# Determination of the biaxial strain in the (001) plane at which Ga4InSb3As2 (I-4m2) attains a target volume per atom

The aim was to find the biaxial strain in the (001) plane for which the volume per atom of Ga4InSb3As2 (I-4m2) equals 26.361 Å³ to within 0.040 Å³. To this end, PET-OMAD-S+D3(BJ) calculations were run with UPET. Runs are available at 0, +0.8, +1.6 and +2.4 % only.

The first run, at 0 %, gave 26.293 Å³. A value that is too low has been obtained up to this point. Since stretching a crystal usually gives it more volume, the setting +1.6 % is selected next, and the result is 26.636 Å³.

Since the target is bracketed by the runs at 0 % and +1.6 %, +0.8 % was chosen as an intermediate setting. It yielded 26.469 Å³. No setting is found that meets the tolerance. The results for the neighbouring settings 0 % and +0.8 % enclose the target of 26.361 Å³ without reaching it closely enough. The best result, 26.293 Å³, is recorded for 0 %. Linear interpolation gives about +0.31 % as the point where the target would be met.

The following table lists every run in the sequence in which it was carried out.

```json
[
  {"strain (%)": 0, "volume per atom (Å³)": 26.293},
  {"strain (%)": 1.6, "volume per atom (Å³)": 26.636},
  {"strain (%)": 0.8, "volume per atom (Å³)": 26.469}
]
```